### Films with (11-20) faces: selection by surface energy

Goal: a surface energy of 0.4 J/m², within 0.1 J/m², among 9 films with (11-20) faces. Method PET-MAD-S 1.6, program UPET, one crystal per run.

Earlier calculations give the following mean nearest-neighbour distance for the candidates.

| candidate | crystal structure | film | mean nearest-neighbour distance (Å) |
|---|---|---|---|
| BiSb(11-20) | R3m | 9.0 Å | 2.9619 |
| AlSb(11-20) | wurtzite | 8.7 Å | 2.6425 |
| InTlS2(11-20) | R-3m | 7.7 Å | 2.6501 |
| Ga3SbP2(11-20) | P3m1 | 6.0 Å | 2.3904 |
| SrCaCu2Sb2(11-20) | P-3m1 | 4.5 Å | 2.6472 |
| BaAlSi(11-20) | P-6m2 | 10.7 Å | 2.8148 |
| Al2BAs3(11-20) | P3m1 | 5.7 Å | 2.2045 |
| TaInS2(11-20) | P-6m2 | 10.0 Å | 2.5298 |
| TaWC(11-20) | P3m1 | 6.1 Å | 2.0928 |

The choice of candidates relies on earlier results for films with (11-20) faces, in which a larger mean nearest-neighbour distance has mostly come with a lower surface energy.

Start with SrCaCu2Sb2(11-20): 0.9 J/m². Above target, so larger mean nearest-neighbour distance next: BaAlSi(11-20), mean nearest-neighbour distance 2.8148 Å, gives 0.9 J/m². Above target. The next candidate, BiSb(11-20), has a larger mean nearest-neighbour distance of 2.9619 Å and returns 0.4 J/m². This crystal fits. No further candidates checked.